Effect of biaxial strain in the (0001) plane on the density of states near the Fermi level of YFe5 (P6/mmm)

At which biaxial strain in the (0001) plane does the density of states near the Fermi level of YFe5 (P6/mmm) reach 0.925 states/eV per atom, within 0.005 states/eV per atom? Calculations with PBEsol in VASP 6.6.1 answer this question. Calculations can only be run at -1.2, 0, +1.2 and +2.4 %.

At +2.4 %, the first run gives 0.961 states/eV per atom. Because the opening run already used the outermost setting and came out too high, the search could move in one direction only. The next run used 0 %, with the result 0.890 states/eV per atom. Drawing a straight line through the last two results puts the target near +1.2 %, so the next run is at +1.2 %. It gives 0.923 states/eV per atom. This lies within the tolerance, and the search ends here.

Below, the runs appear in the sequence in which they were carried out.

```json
[
  {"strain (%)": 2.4, "DOS within 0.2 eV of the Fermi level (states/eV per atom)": 0.961},
  {"strain (%)": 0, "DOS within 0.2 eV of the Fermi level (states/eV per atom)": 0.890},
  {"strain (%)": 1.2, "DOS within 0.2 eV of the Fermi level (states/eV per atom)": 0.923}
]
```